Calculations with PET-MAD-S 1.6 in UPET are used to determine the pressure at which the lattice parameter a of Ga3AlAs4 (P3m1) equals 3.924 Å, within 0.004 Å. Calculations are available only at the following settings: 0, 1, 2, 3 and 4 GPa.

A first calculation at 0 GPa gives 3.999 Å. It is known that pressure usually shortens the lattice parameters. As the value was too high, the search moved to 2 GPa, and the result was 3.960 Å. The linear estimate from the last two runs is about 3.8 GPa. The run is made at 4 GPa, the nearest available setting, and gives 3.926 Å. This lies within the tolerance of the target value, and the search ends here.